Determination of the pressure that gives Ni2Ir2SiGe3 (Pm) a specified lattice parameter c

For Ni2Ir2SiGe3 (Pm), the pressure is varied until the calculated lattice parameter c equals 6.072 Å within 0.007 Å. All runs use PBE in SIESTA. Calculations are available only at the following settings: 0, 4, 8, 12 and 16 GPa.

At 4 GPa, the initial run gives 6.038 Å. With the result too low, the next setting is chosen on the side indicated by physics: pressure usually shortens the lattice parameters. The run at 0 GPa returns 6.073 Å. This satisfies the tolerance, and the search is concluded.